### Screening crystals that contain phosphorus for a given transverse speed of sound

Which of 13 crystals that contain phosphorus has a transverse speed of sound of 2.61 km/s, within 0.08 km/s? The transverse speed of sound is calculated for one candidate at a time, with PET-OMat-S in UPET.

Earlier calculations provide the volume per atom of all candidates. They are collected in the table below.

```
candidate	structure	volume per atom (Å³)
Al6Ag2AsP3Te4	Fmm2	26.05
Al3P2N	P3m1	17.19
Ga7As5P2	R3m	22.95
SrLiGaP2	I-4m2	20.05
AlGa4P4N	R3m	18.73
BP	zinc blende	11.74
Sr2PCl	R-3m	30.59
Ga5InP6	P3m1	21.77
Nb4AsP3	Pmm2	16.59
Ga8SbP7	Cm	21.88
In2AsP	I-42d	27.99
Ag2As2PBr	Pmn2_1	25.86
Ga2InAs2P	Imm2	24.60
```

Among crystals that contain phosphorus, a larger volume per atom mostly goes with a lower transverse speed of sound, according to earlier results. The search made use of this.

The first candidate is Nb4AsP3. Its transverse speed of sound is 3.86 km/s. This lies above the target. A larger volume per atom is needed. Ga5InP6 has 21.77 Å³ and gives 3.28 km/s. A straight line through the two latest results points to a volume per atom near 27.75 Å³. In2AsP has a volume per atom of 27.99 Å³, the closest among those left. The result is 2.41 km/s. The last two results define a straight line. It reaches the target near a volume per atom of 26.56 Å³. Al6Ag2AsP3Te4, with 26.05 Å³, is closest. It yields 2.35 km/s. Al6Ag2AsP3Te4 does not follow the rule of thumb. Its result lies further from the target. Other factors besides the volume per atom play a part. The search continues. A smaller volume per atom should raise the result, so Ga2InAs2P (24.60 Å³) follows and gives 2.65 km/s. This is the crystal that was looked for. No further crystals were checked.